### Search among crystals that contain tantalum for a given formation energy

Which of 15 crystals that contain tantalum has a formation energy of -0.3608 eV/atom, within 0.0900 eV/atom? The formation energy is calculated with PBEsol in GPAW 26.7.0, one candidate at a time.

The table gives the mean nearest-neighbour distance of the candidates, known from earlier calculations.

```
candidate             mean nearest-neighbour distance (Å)
TaMo7 (P4/mmm)                                     2.7195
ScTaO4 (P-4m2)                                     2.0150
Ti3Ta4C7 (Cm)                                      2.1688
TaNb7N8 (Fmm2)                                     2.2079
Ta2CuW (P4/mmm)                                    2.7300
TaAsO4 (Pc)                                        1.8670
TaTe2 (C2/m)                                       2.7272
Ta2RuW (P4/mmm)                                    2.7499
TaW4C5 (P-6m2)                                     2.1888
CaTaNb2O6 (Amm2)                                   2.0157
ScTaIn2As2 (F222)                                  2.7869
Ta2Al3Pt (P6_3/mmc)                                2.6192
TiTaSi4 (P2/c)                                     2.5247
TaWTe3Se (Pm)                                      2.6933
Ti4Ta2CrAlC4 (P-3m1)                               2.2264
```

For crystals that contain tantalum, earlier results link a larger mean nearest-neighbour distance to a higher formation energy in most cases. The choice of the next candidate follows this trend.

First comes TiTaSi4. Its formation energy is -0.6180 eV/atom.

This is too low, so the next candidate has a larger mean nearest-neighbour distance: TaWTe3Se, at 2.6933 Å. It gives -0.3138 eV/atom.

This is the crystal that was looked for, and the search stops here.